Finding the number of layers that gives MgH2O2 (P-3m1) the wanted effective electron mass

The question is at which number of layers the effective electron mass of MgH2O2 (P-3m1) reaches 0.889 mₑ, within 0.004 mₑ. We answer it with optB86b-vdW calculations in VASP. The structures weren't relaxed again. They had been relaxed with PBE+D3(BJ) before. We can only run the calculation at a fixed set of settings, namely 1, 2, 3 and 5 layers.

We start at 1 layer and get 0.775 mₑ. So the opening run was at the edge of the range, and it gave too low a value. There is no room to go further out, which means every remaining candidate is on one side. We take 2 layers next and get 0.842 mₑ.

That went the right way without reaching the target. Going further, to 3 layers, gives 0.877 mₑ. That step went the right way, but not far enough, so we go further, to 5 layers. It gives 0.888 mₑ. So the result falls within the tolerance, and the search is finished after four runs.